# Volume per atom of SiGe (Cm) as a function of strain along [100] under uniaxial stress

At what strain along [100] under uniaxial stress is the volume per atom of SiGe (Cm) equal to 20.566 Å³, within 0.030 Å³? LDA calculations in GPAW give the answer. Calculations can be done at -3, -1.5, 0, +1.5 and +3 % and at no other setting.

A run at 0 % yields 20.915 Å³. The current value is too high. It is known that stretching a crystal usually gives it more volume. This points to -1.5 %, and the run there gives 20.745 Å³. A straight line through the last two runs reaches the target at about -3.1 %. The nearest available setting is -3 %, which gives 20.581 Å³. Close enough to the target. Search finished after three runs.